Calculations with VASP, using AM05, are performed candidate by candidate in order to find which of 10 crystals of two elements has a longitudinal speed of sound of 4.559 km/s, within 0.200 km/s. Each candidate's mean atomic mass is known from the outset and appears in the table that follows.

| candidate | mean atomic mass (u) |
|---|---|
| LaB6 (Pm-3m) | 29 |
| LaP (rock salt) | 85 |
| MnPt3 (Cu3Au type) | 160 |
| BAs (zinc blende) | 43 |
| Si3Ge5 (P-43m) | 56 |
| TiRu (CsCl type) | 74 |
| InAu2 (I4/mmm) | 170 |
| ScIn3 (Cu3Au type) | 97 |
| NbN (rock salt) | 53 |
| ZrC (rock salt) | 52 |

In earlier results for crystals of two elements, the mean atomic masses and longitudinal speeds of sound have mostly moved in opposite directions, a higher mean atomic mass usually meaning a lower longitudinal speed of sound. The selection follows this pattern. We begin with ZrC, which gives 8.299 km/s. The value lies above the target, and InAu2, whose mean atomic mass of 170 u is higher, is tried next. The result is 3.004 km/s. This is too low, so a crystal with a lower mean atomic mass is taken next: MnPt3, whose mean atomic mass is 160 u. It gives 4.678 km/s. The result agrees with the target of 4.559 km/s to within the tolerance, so this crystal is the one required.